Among 15 crystals that contain iridium, the task is to find a crystal whose Debye temperature is 429 K to within 6 K. The Debye temperature is calculated with PET-OMat-S, in UPET, candidate by candidate. Each candidate's mean atomic mass is known in advance:

```
candidate   structure  mean atomic mass (u)
AlPtIr           P3m1                 138.1
Co3Ir2           Immm                 112.2
Pd3Ir            C2/c                 127.9
NbVIr2O8         Cmm2                  54.7
IrGeP          Pmn2_1                  98.6
AlCuIr2          P3m1                 118.7
ZnRhIrGe        F-43m                 108.3
Ni3IrRu4         Fmm2                  96.6
TaAlCoIr         P4mm                 114.8
LaGa5Ir        P4/mmm                  97.1
Al3NiPtIr        P4mm                  87.8
Al3Rh2Ir         C2/m                  79.8
NiIr            P-3m1                 125.5
NiIrW2           Pmmm                 154.6
Co3IrSi3Ge         R3                  65.7
```

Among crystals that contain iridium, a higher mean atomic mass has mostly gone with a lower Debye temperature in earlier results. The choice follows this. The first candidate is Al3NiPtIr, with a Debye temperature of 353 K. The result falls short, so a lower mean atomic mass is tried: NbVIr2O8, at 54.7 u, gives 505 K. The straight line through the two latest results meets the target at a mean atomic mass near 71.2 u. The next candidate, Co3IrSi3Ge (65.7 u), returns 442 K. A linear estimate from the last two results places the target near a mean atomic mass of 68.0 u. The closest remaining candidate is Al3Rh2Ir, at 79.8 u, which gives 432 K. This crystal is the one sought, and the search ends.